Finding a crystal with a chosen longitudinal speed of sound among crystals of three elements

Which of 9 crystals of three elements had a longitudinal speed of sound of 4.5 km/s, within 0.1 km/s? To find out, we calculated the longitudinal speed of sound of one candidate at a time, using EAM in LAMMPS 22 Jul 2025. The mean atomic mass of each candidate was known beforehand and is listed below.

| candidate | structure | mean atomic mass (u) |
|---|---|---|
| FeNi6Pt | Cmcm | 75.39 |
| FeNi4Pd | P-3m1 | 66.17 |
| Fe7PdPt8 | Cmmm | 128.62 |
| Fe3Co2Ni7 | Pmm2 | 58.02 |
| TiFe2Mo | P4/mmm | 63.88 |
| Ni2PdPt | Cmmm | 104.72 |
| Ti2Al5Pt | P2 | 53.22 |
| Ta2Co9Mo | R3m | 82.35 |
| Fe6Co5Pt | Pmmm | 68.73 |

Among crystals of three elements, a higher mean atomic mass had mostly gone together with a lower longitudinal speed of sound in earlier results. This pattern helped us decide which candidate to try.

We began with TiFe2Mo and obtained a longitudinal speed of sound of 5.9 km/s. This was too high, so next we chose a crystal with a higher mean atomic mass: Fe7PdPt8, whose mean atomic mass is 128.62 u. It gave 4.3 km/s. Too low. We moved to a crystal with a lower mean atomic mass and chose Ni2PdPt, at 104.72 u. Its result was 4.5 km/s. This crystal met the target of 4.5 km/s within the tolerance, so we stopped.